The task is to find the biaxial strain in the (010) plane at which the mean nearest-neighbour distance of GaInS3 (Cmc2_1) reaches 2.3200 Å, within 0.0009 Å. Calculations with HSE06+D3 in VASP answer this. Calculations are available only at -0.75, 0, +0.75 and +1.5 %.

The search starts at 0 %. The result is 2.3255 Å. A result that is too high calls for a change of setting. The change is chosen because stretching a crystal usually moves its atoms apart. -0.75 % is taken next. It yields 2.3198 Å. The result matches the target of 2.3200 Å within the tolerance. No further run is needed.